The exercise asked which of 11 crystals that contain scandium had a minimum direct gap of 4.68 eV, within 0.20 eV. The minimum direct gap was calculated with PBEsol in the unnamed plane-wave code, one candidate at a time. Earlier calculations had given the mean nearest-neighbour distance for every candidate. These values are collected in the following table.

| candidate | mean nearest-neighbour distance (Å) |
|---|---|
| ScIn2BN4 (Cm) | 1.84 |
| Y2ScInN4 (C2/m) | 2.32 |
| Sc2Pb3O5F2 (I4/mmm) | 2.21 |
| ScTaO4 (Cmc2_1) | 1.95 |
| ScTaO4 (P2/c) | 1.95 |
| ScAsO4 (I-4) | 1.73 |
| SrSc2ZrO6 (R32) | 2.04 |
| MgSc2GeO6 (P2_1/c) | 1.94 |
| ScAl2GaO6 (Cm) | 1.89 |
| Sc3AlN4 (Cmmm) | 2.17 |
| YSc2InN4 (I-4m2) | 2.24 |

The choice was guided by earlier results for crystals that contain scandium: among them, a larger mean nearest-neighbour distance mostly came with a smaller minimum direct gap. The first candidate was MgSc2GeO6, whose minimum direct gap came out as 4.45 eV. The last value fell short of the target, so ScAl2GaO6, with its smaller mean nearest-neighbour distance of 1.89 Å, was calculated next, giving 4.01 eV. For ScAl2GaO6, the result went the wrong way despite the rule of thumb. Clearly mean nearest-neighbour distance was not all that mattered, and the search continued. Since the value was below the target, the search moved to a smaller mean nearest-neighbour distance with ScIn2BN4, at 1.84 Å, which gave 0.65 eV. The calculation for ScIn2BN4 moved the result away from the target. The rule of thumb had not held here, so mean nearest-neighbour distance could not be the whole story, and we went on. Since the value was below the target, the search moved to a smaller mean nearest-neighbour distance with ScAsO4, at 1.73 Å, which gave 4.79 eV. The value was close enough to 4.68 eV, and the search stopped with this crystal.